Among 8 crystals of three elements, the aim is to find one with a band gap of 1.300 eV, within 0.200 eV, calculating one candidate at a time with r2SCAN+D4 in the unnamed code.

Listed in the following table is the mean nearest-neighbour distance of each candidate, as obtained in earlier calculations.

| candidate | mean nearest-neighbour distance (Å) |
|---|---|
| In2TeS (R3m) | 2.690 |
| In7As6P (R3m) | 2.616 |
| Ca2SiO4 (I4/mmm) | 1.936 |
| Na3LiF4 (Pm-3m) | 2.240 |
| SrMg2O3 (Immm) | 2.117 |
| Cd4SeS3 (P3m1) | 2.549 |
| In2SeS (P-6m2) | 2.584 |
| Mg3SeS2 (Cmcm) | 2.599 |

Among crystals of three elements, a larger mean nearest-neighbour distance has mostly gone with a smaller band gap in earlier results, and the choice of candidates follows this.

1. Starting with In2SeS, the calculation gives 0.994 eV.
2. To bring the value up, the next candidate is Cd4SeS3, whose mean nearest-neighbour distance is smaller at 2.549 Å. The result is 1.211 eV.

The tolerance is satisfied, which identifies this crystal as the one the search was looking for.